The goal is a density of 9.905 g/cm³, within 0.010 g/cm³, for NiPd2PtGe4 (Pm), and the setting we vary is the biaxial strain in the (001) plane. All runs use PBE in VASP 6.6.1. Only the settings -2.25, -1.5, -0.75 and 0 % are available for runs, so the search is limited to these.

At −1.5 %, the first calculation yields 9.936 g/cm³.

Our current value is too high. Physics points the way here: stretching a crystal usually lowers its density. Following that, we moved to −0.75 % and obtained 9.878 g/cm³.

Between the neighbouring settings −1.5 % and −0.75 % the result passes the target of 9.905 g/cm³, yet neither of them lands within the tolerance. The closest we can get is −0.75 %, which gives 9.878 g/cm³. A linear estimate between the two places the target at about −1.10 %.